We determine the pressure for which the mean nearest-neighbour distance of In7Au4Sb (Amm2) equals 2.7988 Å within 0.0020 Å, and we do so by running PET-OMAD-S calculations in UPET. The calculations are possible at 0, 1, 2, 3 and 4 GPa and at no other setting.

At 0 GPa, our first run yields 2.8241 Å.
So far the result is too high. We know that pressure usually brings the atoms closer together. This points to 2 GPa, which yields 2.7975 Å.
This lies within the tolerance of the target, so the search ends after two runs.
Interpolation between the runs places the exact value of 2.7988 Å at about 1.90 GPa.